## Tuning the minimum direct gap of MgZnSe2 (R3m) by thickness of a film with (11-20) faces

The task in this entry is to find the thickness of a film with (11-20) faces at which the minimum direct gap of MgZnSe2 (R3m) comes to 2.7 eV, with a tolerance of 0.1 eV. I use PBE in the unnamed code. I can only run calculations at the following settings: 4.1, 8.3, 12.4 and 16.6 Å.

I start at 8.3 Å and obtain 2.2 eV.

The value is below the target. A single run does not tell me the direction, so I try 16.6 Å next and get 1.9 eV.

The last step went the wrong way, so I turn to 4.1 Å, on the other side. It gives 2.7 eV.

The result falls inside the tolerance, and I stop the search at this point.